I looked for the biaxial strain in the (110) plane that gives InCuSe2 (I-42d) a volume per atom of 24.29 Å³, allowing 0.04 Å³ either way. The calculations use r2SCAN+rVV10 in the unnamed plane-wave code. The available runs cover 0, +0.8, +1.6 and +2.4 % and nothing in between.

At 0 % the result is 24.20 Å³. At this point the value was too low, and it is known that stretching a crystal usually gives it more volume. Following that, I tried +1.6 %, which gave 24.63 Å³. The target lies between the results at 0 % and +1.6 %, so I run +0.8 %, between them. It gives 24.42 Å³. This search has no successful setting. Between the neighbouring settings 0 % and +0.8 % the result passes the target of 24.29 Å³, but neither run lands within the tolerance. I record 0 %, at 24.20 Å³, as the closest. A straight line between the two results crosses the target at about +0.33 %.